The question is which biaxial strain in the (10-10) plane gives MnCdAsCl (R3m) a strain normal to the plane of -1.25 %, to within 0.30 %. I answered it with PET-OMat-S calculations in UPET 0.3.1. Runs are only available at -2, -1, +1 and +2 %.

First run at -1 %, result 1.24 %. The value is too high, and since a crystal that is stretched in a plane usually gets thinner across it, the next run uses +1 %. It gives -1.28 %. This is within the tolerance, and the search is done.